**Biaxial strain in the (0001) plane required for a chosen density in GaInS2 (P6_3mc)**

We looked for the biaxial strain in the (0001) plane that brings the density of GaInS2 (P6_3mc) to 4.42 g/cm³ (tolerance 0.01 g/cm³), calculating with r2SCAN+D3(BJ) in VASP. Calculations can only be run at the following settings: -1.5, 0, +1.5 and +3 %.

We started at 0 %, which gives 4.33 g/cm³. So far the result is too low, and stretching a crystal usually lowers its density. That points to -1.5 %, which gives 4.42 g/cm³. That falls within the tolerance, which ends the search after two runs.